I want to know at which pressure the volume per atom of GaIn2Se2S2 (P3m1) comes to 24.79 Å³, within 0.20 Å³. To find out, I run PBE+D3(BJ) calculations in Quantum ESPRESSO. I can only run the calculation at the following settings: 0, 2, 4 and 8 GPa.

My first run is at 0 GPa. The result is 25.48 Å³. My result is too high at this point. Since pressure lowers the volume per atom, the next setting should be 2 GPa. It gives 24.32 Å³. I have to stop here without a setting that works. The target, 24.79 Å³, falls between the results for 0 GPa and 2 GPa, and these are adjacent settings. The nearer result belongs to 2 GPa (24.32 Å³). Linear interpolation gives about 1.2 GPa for the target.